**Selecting among lithium vacancies by defect formation energy**

The task is to find, among 15 lithium vacancies, a crystal whose defect formation energy is 3.65 eV within 0.10 eV. Each candidate is calculated in turn with PET-OMat-S, using UPET 0.3.1.

From earlier calculations, the candidates have the following outward shifts of the neighbours:

| candidate | crystal structure | defect | mean outward shift of neighbours (Å) |
|---|---|---|---|
| Li3YBi2 | P-3m1 | Li vacancy (14-fold site), cell of 35 atoms | -0.038 |
| NaLiTa2O6 | R3 | Li vacancy, cell of 39 atoms | 0.112 |
| Li2ReCl6 | – | Li vacancy, sheet, cell of 35 atoms | 0.061 |
| LiIO3 | P6_3 | Li vacancy, cell of 29 atoms | 0.147 |
| Li3BS3 | Pnma | Li vacancy (site 2 of 2), cell of 27 atoms | 0.072 |
| NaLi3H4 | Pm-3m | Li vacancy, cell of 31 atoms | 0.258 |
| LiHg3 | P6_3/mmc | Li vacancy, cell of 23 atoms | -0.029 |
| Li2BrCl | R-3m | Li vacancy, cell of 27 atoms | 0.080 |
| Li | bcc | Li vacancy, cell of 53 atoms | -0.208 |
| Li2Ga | Cmcm | Li vacancy (14-fold site), cell of 35 atoms | -0.131 |
| Li16Nb2N8O | R-3 | Li vacancy (next to 6 Li and 4 N), cell of 26 atoms | -0.093 |
| LiAg3O2 | Ibam | Li vacancy, cell of 23 atoms | 0.227 |
| LiGaSe2 | R3m | Li vacancy, cell of 27 atoms | -0.190 |
| Li2Ga4PtRh | R-3m | Li vacancy, cell of 31 atoms | -0.120 |
| LiAg | P3m1 | Li vacancy (site 1 of 2), cell of 35 atoms | -0.030 |

The choice of candidate rests on a trend from earlier results for lithium vacancies. Those with a larger outward shift of the neighbours mostly show a higher defect formation energy.

1. The first candidate is the Li vacancy in LiGaSe2, with a defect formation energy of 2.74 eV.
2. The result is too low. With a larger outward shift of the neighbours of -0.093 Å, the Li vacancy in Li16Nb2N8O is next and gives 2.29 eV.
3. For the Li vacancy in Li16Nb2N8O, the result lies further from the target than before. This shows that the outward shift of the neighbours does not determine everything. Since the result is below the target, I picked the Li vacancy in Li2ReCl6, with a larger outward shift of the neighbours of 0.061 Å. Its result is 3.04 eV.
4. The linear estimate from the last two results places the target near an outward shift of the neighbours of 0.186 Å. The closest candidate left is the Li vacancy in LiIO3 (0.147 Å), which yields 4.33 eV.
5. From a straight line through the two latest results, the target lies at an outward shift of the neighbours of roughly 0.102 Å. We take the Li vacancy in NaLiTa2O6, with 0.112 Å, and obtain 3.70 eV.

This is the crystal sought. It was found after five runs.